For Mg4Ta2O9 (P-3c1), the biaxial strain in the (11-20) plane giving a volume per atom of 10.892 Å³, to within 0.020 Å³, was sought through a series of calculations with PBEsol in VASP 6.6.1. Calculations could be carried out only at 0, +1, +2 and +3 %.

The run at 0 % came first and gave 10.767 Å³. +2 % was tried next and gave 11.041 Å³. It had been chosen because the value was too low and because stretching a crystal usually gives it more volume. The straight line through the two most recent results crossed the target near +0.9 %. At +1 %, the nearest available setting, the result was 10.904 Å³. This lay within the tolerance, and no further settings were tried.